A crystal is sought among 9 crystals that contain cadmium whose band gap lies within 0.050 eV of 1.371 eV. The candidates are calculated in turn with MS2, run in GPAW 26.7.0. The mean nearest-neighbour distance of each candidate is known from earlier calculations and is listed below.

```
candidate	structure	mean nearest-neighbour distance (Å)
Zn3Cd2HgS6	Pm	2.400
Cd4TeSeS2	Cm	2.594
CdSiAs2	I-42d	2.431
MgCdTe2	P-3m1	2.979
CdSe	zinc blende	2.645
BeCdSeS	R3m	2.238
Cd5HgS6	Pm	2.544
Cd3Te2Se	P-3m1	2.921
CdSe	wurtzite	2.644
```

For crystals that contain cadmium, earlier results suggest that a larger mean nearest-neighbour distance usually comes with a smaller band gap, so the choice follows that trend. The first candidate is Cd5HgS6. Its band gap comes out as 1.051 eV. The last value is too low. Choosing a smaller mean nearest-neighbour distance leads to CdSiAs2, with a mean nearest-neighbour distance of 2.431 Å, which gives 1.190 eV. From a linear estimate, the target corresponds to a mean nearest-neighbour distance of roughly 2.284 Å. We therefore calculate BeCdSeS, whose mean nearest-neighbour distance of 2.238 Å is nearest to this, and obtain 2.312 eV. A linear estimate places the target near a mean nearest-neighbour distance of 2.400 Å. The next candidate is Zn3Cd2HgS6 (2.400 Å), the closest of those remaining, with a result of 1.351 eV. With a result this close to 1.371 eV, this crystal is the one looked for, and the search is complete.